The question to be answered is at which pressure the mean nearest-neighbour distance of ZrHf (WC type) reaches 3.086 Å, within 0.002 Å. It is answered by calculations with PBEsol in VASP 6.6.1. Only a limited set of settings is available for the calculations, namely 0, 1.5, 3, 4.5 and 6 GPa.

First, the calculation is carried out at 0 GPa. The result is 3.124 Å. It is known that pressure usually brings the atoms closer together. With the current value too high, the setting is therefore moved to 3 GPa, and 3.098 Å is obtained. Drawing a straight line through the two most recent results places the target at about 4.4 GPa. The calculation is carried out at 4.5 GPa, the setting closest to this, giving 3.086 Å. The value of 3.086 Å at 4.5 GPa is close enough to 3.086 Å, so no further runs are required.